The share of Zn replaced by Mn is sought at which the lattice parameter c of Zn2CdO3 (Cm) comes to 8.102 Å, to within 0.004 Å. Runs use PET-OMat-S with UPET. The entries for this crystal cover 0, 8.33, 12.5 and 25 % and no other settings.

At 25 %, the starting point, the result is 8.146 Å. A value above the target at the end of the range leaves only one direction open. The run with 12.5 % comes next and gives 8.102 Å. This satisfies the tolerance. No more settings are tried.